Which of 11 crystals of space group P4/mmm has a transverse speed of sound of 3.16 km/s, within 0.09 km/s? We calculated the transverse speed of sound one candidate at a time with LDA in SIESTA. For each candidate the mean atomic mass was known beforehand, as the table shows.

```
candidate	mean atomic mass (u)
Li6BrClO2	19
ZnPd	86
Zr2CN	52
HfTaGe2	126
HfTiC2	63
ScTaPb2O6	74
AuPd	152
NaLiCl2	25
Ba2TaPO6	58
Sr2TiNbO6	41
GaInAs2	84
```

The choice is guided by earlier results for crystals of space group P4/mmm, in which a higher mean atomic mass mostly came with a lower transverse speed of sound. Starting with Sr2TiNbO6, we obtain 4.51 km/s. Too high, so a higher mean atomic mass was needed next. ZnPd, with a mean atomic mass of 86 u, yields 2.38 km/s. A straight line through the last two results puts the target at a mean atomic mass of about 70 u. Of the remaining candidates, ScTaPb2O6 (74 u) comes nearest, and it gives 3.11 km/s. This is within the tolerance, so the crystal sought has been found after three runs.